# Identifying films that contain tantalum with a target surface energy

This study searches 10 films that contain tantalum for a surface energy of 1.6 J/m² within 0.1 J/m². Each candidate is evaluated in turn with SevenNet-0 as implemented in SevenNet 0.13.0. Previously computed values of the mean nearest-neighbour distance are collected for all candidates in the following table.

```
candidate,crystal structure,film,mean nearest-neighbour distance (Å)
Ta5NbC6(010),C2/m,4.8 Å,2.187
TaW(100),Cmmm,9.7 Å,2.719
LaTaO4(010),Cmc2_1,22.5 Å,2.035
Ta2NbN3(10-10),P-62m,4.5 Å,2.031
YTaO4(010),P2/c,5.5 Å,1.958
Ta2NbSi6(001),C222,13.1 Å,2.558
Ta2C(10-10),CdI2 type,13.4 Å,2.169
TaAlSiC(11-20),R3m,9.1 Å,2.197
TaNb3N4(11-20),P-6m2,4.4 Å,2.105
TaNbP2(010),Pmm2,11.6 Å,2.499
```

For films that contain tantalum, earlier data suggest that the surface energy is mostly higher where the mean nearest-neighbour distance is larger, which is used to direct the search. We begin with Ta5NbC6(010), for which the surface energy is 2.9 J/m². With the value too high, a smaller mean nearest-neighbour distance is sought, and YTaO4(010) (1.958 Å) is selected. It returns 0.6 J/m². Joining the two most recent results with a straight line indicates a mean nearest-neighbour distance of roughly 2.058 Å. LaTaO4(010), at 2.035 Å, is the closest remaining choice and returns 0.7 J/m². Since the result lies below the target, the next candidate should have a larger mean nearest-neighbour distance. The choice is Ta2C(10-10) (2.169 Å), giving 3.1 J/m². From a linear estimate through the last two points, the target should lie at a mean nearest-neighbour distance of approximately 2.085 Å. We therefore calculate TaNb3N4(11-20) (2.105 Å), the nearest remaining candidate, obtaining 1.6 J/m². Agreement with 1.6 J/m² is achieved within the tolerance, identifying this crystal as the one sought.